We look for a crystal with an ionisation energy of 5.9 eV, give or take 0.1 eV, among 12 films with (010) faces that contain bromine. Each candidate is calculated in turn with PBEsol in GPAW. For each candidate, the band gap from earlier calculations is listed here.

```
candidate,crystal structure,film,band gap (eV)
In2IBr(010),Amm2,11.6 Å,1.24
Si3GeBr(010),–,"13 Å, H-capped, Br at the surface",0.37
LiAg2Br3(010),Cmmm,8.4 Å,0.83
Li4BrCl3(010),C2/m,9.1 Å,4.72
Sr2BrCl3(010),–,"13 Å, Br at the surface",4.50
YTlBr4(010),Cmmm,15.7 Å,2.76
RbInBr4(010),P2_1/c,10.8 Å,2.21
Ca2BrF3(010),–,"7 Å, Br at the surface",5.15
GaAgAsBr(010),Cc,12.5 Å,0.66
CsPbBr3(010),Pnma,9.1 Å,3.15
Cs3Rb3IBr2Cl3(010),Cmm2,8.7 Å,3.86
SiGe3Br(010),–,"13 Å, H-capped, Br at the surface",0.16
```

Earlier results suggest a useful rule for films with (010) faces that contain bromine: those with a larger band gap mostly have a higher ionisation energy. The search followed this rule.

For In2IBr(010), the first candidate, the calculated ionisation energy is 4.9 eV.

The result is below the target. We therefore pick CsPbBr3(010), whose band gap is larger at 3.15 eV, and obtain 5.9 eV.

This is the crystal we were looking for, so the search ends here.